# Determination of the pressure that yields a target density in AlInO3 (C2/m)

This section determines the pressure at which the density of AlInO3 (C2/m) equals 5.16 g/cm³ to within 0.01 g/cm³, using PBE calculations in VASP 6.6.1. Only the settings 0, 2, 4 and 6 GPa are accessible to the calculations.

The search begins at 6 GPa, where the value is 5.37 g/cm³. The current value is too high. It is known that pressure raises the density. The search therefore moves to 4 GPa, which yields 5.30 g/cm³. A linear estimate from the last two runs gives about 0.0 GPa. Since 0 GPa is the nearest available setting, it is used next, yielding 5.16 g/cm³. With this result inside the tolerance, the search ends.